The substitution energy across lead-doped crystals and the search for a desired value

Calculations with the unnamed plane-wave code, using r2SCAN, are performed candidate by candidate in order to find which of 12 lead-doped crystals has a substitution energy of 7.456 eV, within 0.300 eV.

The table below lists the distance to the site's neighbours of each candidate, taken from calculations carried out previously.

| candidate | crystal structure | defect | mean distance to neighbours (Å) |
|---|---|---|---|
| BaZnPdSb2 | P4/nmm | Pb-doped, cell of 30 atoms | 2.8270 |
| Zr2HfTiN4 | P2/m | Pb-doped, cell of 32 atoms | 2.4414 |
| AlAgSe2 | I2_12_12_1 | Pb-doped, −1.5% biaxial strain in the (100) plane, cell of 32 atoms | 2.9211 |
| MgGaInO4 | R3m | Pb-doped, cell of 28 atoms | 2.3252 |
| Ag2SiTe3 | Cmc2_1 | Pb-doped, cell of 36 atoms | 3.1596 |
| In2Pt | antifluorite | Pb-doped, cell of 24 atoms | 2.8179 |
| ScN | zinc blende | Pb-doped, cell of 32 atoms | 2.3527 |
| Cu3AsS4 | Pmn2_1 | Pb-doped, cell of 32 atoms | 2.8079 |
| In7As6P | R3 | Pb-doped, cell of 28 atoms | 2.7813 |
| Li2MgBi | P4/mmm | Pb-doped, cell of 32 atoms | 3.0886 |
| HfTi2CN2 | Imm2 | Pb-doped, cell of 30 atoms | 2.3636 |
| HfTi4N4 | I4/m | Pb-doped, cell of 36 atoms | 2.4078 |

Earlier results for lead-doped crystals show that those with a larger distance to the site's neighbours mostly have a lower substitution energy, and this guides the choice of candidate. We begin with Pb-doped HfTi2CN2, which gives 8.326 eV. To lower the result, a candidate with a larger distance to the site's neighbours is needed, and Pb-doped Zr2HfTiN4 (2.4414 Å) is calculated next, giving 7.557 eV. This crystal therefore meets the requirement, and the search is complete.